The search is for a crystal among 13 crystals of space group Imm2 that contain phosphorus whose band gap is 1.895 eV, within 0.070 eV. Candidates are calculated one at a time with LAK in VASP. The crystal structures had been relaxed beforehand with r2SCAN. The following table gives the known mean atomic mass of every candidate.

```
candidate   mean atomic mass (u)
Al3AsPN                     33.5
Al3Sb2As4P                  65.5
AlGaIn3P5                   59.6
AlIn2SbP2                   73.4
GaIn2SbP2                   80.5
Al5SbAs2P2                  46.8
In3SbAsP                    95.4
Ga5As4P                     67.9
In5As4P                     90.5
Al5As4P                     46.6
B5As2P3                     29.7
AlGa4As4P                   63.7
P3N5                        20.4
```

Since earlier results for crystals of space group Imm2 that contain phosphorus mostly pair a higher mean atomic mass with a smaller band gap, the candidates are chosen accordingly.

The calculation for the first candidate, AlGaIn3P5, yields 2.058 eV.

Too high a result calls for a higher mean atomic mass. The choice falls on AlGa4As4P, whose mean atomic mass is 63.7 u, and it gives 1.888 eV.

This crystal is therefore the one sought, and the search ends.